We used VASP 6.6.1 with r2SCAN to work out which strain along [001] under uniaxial stress gave FeNi4Pd2Pt (P4mm) a mean nearest-neighbour distance of 2.5284 Å, allowing 0.0010 Å either way. Only the settings 0, +0.75, +1.5 and +2.25 % are admissible for the calculations.

To begin with we ran at 0 %, and the result was 2.5210 Å.

At this point the value was too low. We knew that stretching a crystal usually moves its atoms apart, so we moved to +0.75 %, which gave 2.5264 Å.

Since the last step had not gone far enough, we went on past it to +1.5 %. That gave 2.5314 Å.

We had bracketed 2.5284 Å between the neighbouring settings +0.75 % and +1.5 %, but both results missed it by more than the tolerance. +0.75 % was the closer, with 2.5264 Å. If we drew a straight line between the two, it met the target at around +1.05 %.